Which of 13 crystals that contain titanium has an elastic constant C44 of 162.85 GPa, within 4.00 GPa? We calculate the elastic constant C44 with PET-OMat-S in UPET, one candidate after another.

The following table shows the formation energy of each candidate, taken from earlier calculations.

| candidate | structure | formation energy (eV/atom) |
|---|---|---|
| Ti3AlRu2 | P4/mmm | -0.5871 |
| Hf2TiNb2N5 | R3m | -1.4701 |
| Zr4TiN5 | R-3m | -1.7835 |
| TiCrAlC | P6_3mc | -0.4794 |
| Ti3Co | P4/mmm | -0.2030 |
| TiTa2CN2 | P-3m1 | -1.1289 |
| TiTa5C6 | P-3m1 | -0.6990 |
| Ti2Al3NiRu4 | P4mm | -0.7001 |
| Ti3Mo3SiGe2 | P-62m | -0.5327 |
| Ti2NbCN2 | I4mm | -1.2534 |
| Ti3Ta3Si2C4 | P3m1 | -0.7644 |
| ZrTiMoN3 | P3m1 | -1.2324 |
| TiTa2Nb2N5 | P-6m2 | -1.2586 |

Among crystals that contain titanium, a higher formation energy mostly goes with a lower elastic constant C44, according to earlier results. The search uses this to pick the next candidate. We begin with ZrTiMoN3, which gives 169.88 GPa. This is too high, so we turn to a crystal with a higher formation energy: TiTa2CN2, with -1.1289 eV/atom, which gives 163.84 GPa. This crystal is the one the search looks for, so it ends here.